# Screening crystals of space group Pmm2 that contain iridium for a target density of states near the Fermi level

This search looks for a crystal with a density of states near the Fermi level of 0.698 states/eV per atom, within 0.030 states/eV per atom, among 11 crystals of space group Pmm2 that contain iridium. Each candidate in turn gets an r2SCAN calculation in GPAW. The mean atomic mass of each candidate is already known and appears in the table below.

```
candidate   mean atomic mass (u)
PtIrSi2                      111
CuIrWMo                      134
TaPtIrW                      188
NiIrSi2                       77
NiIrSiGe                      88
NbPtIrW5                     175
Co3IrMo4                      94
Al4Ni2IrRu                    65
NbPtIrMo5                    120
IrRu3                        124
PdIrSi2                       89
```

The choice follows a trend in earlier results for crystals of space group Pmm2 that contain iridium: where the mean atomic mass is higher, the density of states near the Fermi level is mostly higher as well.

A calculation on NiIrSiGe opens the search and returns 0.283 states/eV per atom. Since the value is too low, the next choice is CuIrWMo, with a higher mean atomic mass of 134 u. The calculation returns 0.639 states/eV per atom. This is too low, so the next candidate has a higher mean atomic mass: NbPtIrW5, at 175 u. It gives 0.954 states/eV per atom. No untried candidate has mean atomic mass between 134 u and 175 u, which is where the results and the search rule place the wanted crystal. The search therefore ends here. The closest value comes from CuIrWMo, with 0.639 states/eV per atom.